### Locating a target minimum direct gap for Ga2AsP (P-4m2) by scanning the biaxial strain in the (001) plane

The target is a minimum direct gap of 0.36 eV (within 0.02 eV) for Ga2AsP (P-4m2). Calculations with PBE in PySCF 2.15.1 locate the required biaxial strain in the (001) plane. The accessible settings are limited to 0, +1, +2 and +3 %.

Starting from 0 %, the result is 0.77 eV. Starting from the outermost setting produced a result that was too high. This leaves one side of the range, and +1 % is tried next, giving 0.65 eV. Following a straight line through the latest pair of runs points to roughly +3.4 %. The calculation at +3 % returns 0.35 eV. This value is within the tolerance, and the search stops here after three runs.